# Band gap across crystals that contain arsenic and the search for a target value

Using r2SCAN+D3(BJ) in GPAW, the band gap of 10 crystals that contain arsenic is calculated one at a time until one comes to 1.83 eV, within 0.06 eV. The relaxation of the structures was done separately, with PBEsol, before these calculations.

Below, each candidate is listed with its mean atomic mass, which was known beforehand.

```json
[
  {"candidate": "Al3GaAs2P2", "structure": "P-4m2", "mean atomic mass (u)": 45.31},
  {"candidate": "Ga3SbAsP", "structure": "P3m1", "mean atomic mass (u)": 72.80},
  {"candidate": "Al3SbAs2", "structure": "I-4m2", "mean atomic mass (u)": 58.76},
  {"candidate": "AlGa3SbAs2P", "structure": "Pm", "mean atomic mass (u)": 67.34},
  {"candidate": "AlAs", "structure": "Cmcm", "mean atomic mass (u)": 50.95},
  {"candidate": "Al2Ga2As3P", "structure": "Pm", "mean atomic mass (u)": 56.14},
  {"candidate": "In3SbAsP", "structure": "Cm", "mean atomic mass (u)": 95.35},
  {"candidate": "Al3GaSb2As2", "structure": "P-4m2", "mean atomic mass (u)": 68.00},
  {"candidate": "Al2In2AsP3", "structure": "Pm", "mean atomic mass (u)": 56.43},
  {"candidate": "Al2GaAs2P", "structure": "P3m1", "mean atomic mass (u)": 50.75}
]
```

For crystals that contain arsenic, earlier results suggest that the mean atomic mass and the band gap mostly move in opposite directions: a higher mean atomic mass tends to mean a smaller band gap. I chose the candidates with this in mind.

1. First came Al2Ga2As3P. Its band gap came out at 1.40 eV.
2. Since the result is below the target, I moved to a lower mean atomic mass and took Al3GaAs2P2 (45.31 u), which gave 1.85 eV.

Since that is close enough to 1.83 eV, this crystal is the one the search was meant to find, and the search ends after two runs.